This entry determines, by calculations with optB88-vdW in VASP 6.6.1, the pressure that brings the lattice parameter c of Co2NiSi6 (P-3m1) to 9.3463 Å within 0.0070 Å. The settings open to calculation are restricted to 0, 2, 4, 6 and 8 GPa.

The first calculation, at 0 GPa, yields 9.3801 Å.

The last value was too high, and pressure usually shortens the lattice parameters. Accordingly, 2 GPa is tried next and yields 9.3414 Å. That result lies within the tolerance, and the search is complete.